MACE-MPA-0 calculations in MACE are used to find the strain along [0001] under uniaxial stress that gives Sr3ReH7 (P6_3/mmc) a uniaxial stress of 1.01 GPa. A result within 0.20 GPa counts as a match. Runs are available only at -3, -1.5, +1.5 and +3 %.

The search starts at −3 %. The result there is −2.40 GPa. So far the result is too low. Since more stretching needs more tensile stress, the search moves to +1.5 %. The value there is 1.06 GPa. That is within the allowed distance from 1.01 GPa. The search is complete. Interpolation between the runs puts an exact value of 1.01 GPa at about +1.43 %.